**The lattice parameter a of MgBi2O5 (Cmcm) as a function of pressure: locating the target**

For MgBi2O5 (Cmcm), we are looking for the pressure that gives a lattice parameter a of 4.214 Å within 0.003 Å. Each run is a PBEsol calculation in VASP 6.6.1. The available settings are 0, 3, 6 and 9 GPa, and nothing in between can be run.

The first run, at 0 GPa, gives 4.263 Å. Our current value is too high, and pressure usually shortens the lattice parameters. That tells us which side to search, so the next setting was 3 GPa, giving 4.235 Å. Following a straight line through the last two runs, the target should be near 5.3 GPa. At 6 GPa, the nearest setting available, we get 4.213 Å. We are now within the tolerance of the target, so no further runs are needed. In total the search took three runs.